The question is which biaxial strain in the (100) plane brings the Fermi velocity of Cu3Pt (C2/m) to 7.093 ×10⁵ m/s, with a tolerance of 0.010 ×10⁵ m/s. It is answered with r2SCAN calculations in VASP 6.6.1. The available settings are limited to -2.25, -1.5, -0.75 and 0 %.

A first run at 0 % yields 7.187 ×10⁵ m/s. The first run used the setting at one end of the range. Its value was too high. Only settings on one side are left, so -1.5 % is next. It gives 6.980 ×10⁵ m/s. A straight line through the last two runs reaches the target at about -0.68 %. The nearest available setting is -0.75 %, which gives 7.086 ×10⁵ m/s. The value falls inside the tolerance, which ends the search.